### Screening films with (110) faces for ionisation energy

Calculations with PBEsol in VASP determine the ionisation energy of 10 films with (110) faces, one at a time, until one comes to 5.36 eV, within 0.05 eV.

Earlier calculations provide the band gap of all candidates. They are listed here.

```
candidate,crystal structure,film,band gap (eV)
YNbO4(110),C2/c,9.5 Å,3.4
B3P2N(110),–,"10 Å, N at the surface",0.6
B3AsP2(110),–,"10 Å, As at the surface",0.4
Y2Sc3N5(110),I4/mmm,4.7 Å,0.4
PdPtS2(110),Pmm2,15.1 Å,0.2
Be3Te2S(110),–,"12 Å, S at the surface",1.5
Ga2BiSb(110),–,"9 Å, Sb at the surface",0.3
NaSi2N3(110),Cmc2_1,9.5 Å,3.1
CsCl(110),rock salt,4.9 Å,4.5
NaLiCl2(110),P4/mmm,5.4 Å,5.4
```

Earlier data on films with (110) faces show that the ionisation energy is mostly higher where the band gap is larger. This holds for films with (110) faces and directs the search.

First, Ga2BiSb(110) is calculated: 4.42 eV. The result falls short of the target. Be3Te2S(110), whose band gap is larger at 1.5 eV, follows and gives 5.09 eV. Since the value is below the target, NaSi2N3(110) is chosen for its larger band gap of 3.1 eV. Its result is 4.50 eV. The result for NaSi2N3(110) moved away from the target, against the rule of thumb. So the band gap is not all that counts, and the search goes on. With the value too low, the next candidate is NaLiCl2(110), with a larger band gap (5.4 eV). It yields 6.94 eV. The last two results, joined by a straight line, point to a band gap of about 3.9 eV. YNbO4(110), at 3.4 eV, is the closest left and gives 5.34 eV. The crystal matches the target of 5.36 eV. The search ends after five runs.